For MgSe (rock salt), the density should reach 4.154 g/cm³, within 0.030 g/cm³. The task is to find the share of Se replaced by Te at which this happens. Each run is a PBEsol calculation in SIESTA. The set of possible settings is 0, 25, 50, 75 and 100 %, and no others can be run.

The search begins at 100 %. Here the result is 4.813 g/cm³.

A value above the target at the end of the range leaves only one direction open. The run with 75 % comes next and gives 4.655 g/cm³.

The last step was in the right direction. More of the same change is needed. The run at 25 % gives 4.327 g/cm³.

The last change helped, but the target is still not met. The next setting, 0 %, goes further in the same direction. It gives 4.150 g/cm³.

This value is close enough to 4.154 g/cm³. No further runs are needed.

Between the runs, an interpolation puts exactly 4.154 g/cm³ at about 0.6 %.